**Screening crystals that contain molybdenum for a target mean nearest-neighbour distance**

Which of 12 crystals that contain molybdenum has a mean nearest-neighbour distance of 2.36 Å, to within 0.03 Å? We calculate the mean nearest-neighbour distance for one candidate at a time, using PET-OMat-S in UPET. The mean atomic mass is already known for all the candidates. It is listed below.

| candidate | structure | mean atomic mass (u) |
|---|---|---|
| Hf2CrMoN4 | P4mm | 70 |
| HfMoS4 | Cmmm | 67 |
| NiMo | R-3m | 77 |
| CrMo3CN3 | Pm | 49 |
| CaZrMoO6 | P312 | 36 |
| NbMoN2 | Pmm2 | 54 |
| HfMoO4 | P2_1 | 56 |
| RhMo | R-3m | 99 |
| RhRu3W2Mo2 | Pm | 121 |
| NiMo6S8 | R-3 | 59 |
| CrMoSb4 | P2/m | 106 |
| CoPt2Mo3Si3 | P3m1 | 91 |

For crystals that contain molybdenum, earlier results suggest that the mean nearest-neighbour distance is mostly larger where the mean atomic mass is higher. This is our guide in choosing the next candidate.

First, RhRu3W2Mo2: the calculation gives 2.72 Å.

That is too high, so we pick a crystal with a lower mean atomic mass: CoPt2Mo3Si3, whose mean atomic mass is 91 u. It gives 2.46 Å.

If we draw a straight line through the last two results, the target falls at a mean atomic mass of roughly 79 u. The closest remaining candidate is NiMo (77 u), which gives 2.67 Å.

Against the rule of thumb, NiMo takes us further from the target. This shows that mean atomic mass is not the only thing that matters, but we continue. We are above the target, so we go to CrMo3CN3, whose mean atomic mass is lower at 49 u. This gives 2.12 Å.

Fitting a straight line to the last two results, we expect the target near a mean atomic mass of 61 u. We try NiMo6S8, the nearest remaining candidate at 59 u, and get 2.36 Å.

The result is near enough to 2.36 Å, and this crystal is the one we wanted.